Value of biaxial strain in the (001) plane giving a required volume per atom for ScNiSb (half-Heusler)

Which biaxial strain in the (001) plane gives ScNiSb (half-Heusler) a volume per atom of 19.204 Å³, within 0.030 Å³? This is determined with vdW-DF-cx in SIESTA 5.4.2. No settings other than 0, +0.75, +1.5 and +2.25 % are available for runs.

First run at +1.5 %: 19.009 Å³. The current value is too low. It is known that stretching a crystal usually gives it more volume. The next setting is therefore +2.25 %, giving 19.213 Å³. That is close enough to the target, so the search stops here.